Which of 12 crystals of space group Pm has a transverse speed of sound of 1.52 km/s, within a tolerance of 0.09 km/s? To answer this, the transverse speed of sound is computed for each candidate in turn with PET-MAD-S 1.6 in UPET 0.3.1.

Previous calculations have established the volume per atom of each candidate, and these values are summarized in the table.

| candidate | volume per atom (Å³) |
|---|---|
| Mg3Zn5Te8 | 30.37 |
| Ge5SnN8 | 13.01 |
| Zn6Be4Te6SeS3 | 22.88 |
| SiGeSnN4 | 12.92 |
| AlGa5As3P3 | 21.53 |
| W2Mo2Si5Ge3 | 13.94 |
| Na8Tl2Br2ClF7 | 17.95 |
| CsSrBr2Cl | 40.52 |
| Ge4Te3Se | 26.98 |
| Al3Ga2In5Sb6As4 | 29.36 |
| Zr3Nb5Si8 | 16.05 |
| TaNb3Si3Ge | 16.35 |

The choice of candidates rests on earlier findings for crystals of space group Pm, according to which their volumes per atom and transverse speeds of sound mostly vary in opposite directions.

Starting with Ge5SnN8, the calculated transverse speed of sound amounts to 3.55 km/s.

The value lies above the target. The next candidate is therefore Mg3Zn5Te8, with a larger volume per atom of 30.37 Å³, and its calculation yields 1.95 km/s.

This result is too high, so a crystal with a larger volume per atom is taken next: CsSrBr2Cl, whose volume per atom is 40.52 Å³. It gives 1.58 km/s.

Accordingly, this is the crystal sought, and no further candidates need to be examined.